# Searching films with (11-20) faces for one with a wanted surface energy

To find, among 10 films with (11-20) faces, the one with a surface energy of 1.1 J/m², within 0.1 J/m², I calculated the candidates one by one using PBE in VASP 6.6.1. Earlier calculations give the mean nearest-neighbour distance for every candidate, and I have collected these in the following table.

| candidate | crystal structure | film | mean nearest-neighbour distance (Å) |
|---|---|---|---|
| AlInO3(11-20) | R3c | 10.4 Å | 1.92 |
| Al3NiCu(11-20) | P3m1 | 8.2 Å | 2.43 |
| TiZnO3(11-20) | R3c | 5.1 Å | 1.86 |
| AlGa2Sb3(11-20) | P3m1 | 8.8 Å | 2.68 |
| Al2GaIn2As5(11-20) | R3m | 8.4 Å | 2.52 |
| MgZn4Te5(11-20) | R3m | 6.6 Å | 2.65 |
| MgHg2SeS2(11-20) | P3m1 | 6.4 Å | 2.49 |
| CsKBr2(11-20) | R-3m | 7.4 Å | 3.38 |
| ZnCdSe2(11-20) | P3m1 | 8.4 Å | 2.49 |
| ScGaIn2O6(11-20) | P-6m2 | 5.1 Å | 1.98 |

Since earlier results for films with (11-20) faces show that a larger mean nearest-neighbour distance mostly comes with a lower surface energy, I let this guide the choice.

For AlGa2Sb3(11-20), the first one I calculated, the result was 0.5 J/m².

Being too low, the result pointed to a crystal with a smaller mean nearest-neighbour distance. That was ScGaIn2O6(11-20), at 1.98 Å, with a result of 1.1 J/m².

This is therefore the crystal the search was meant to find, reached after two runs.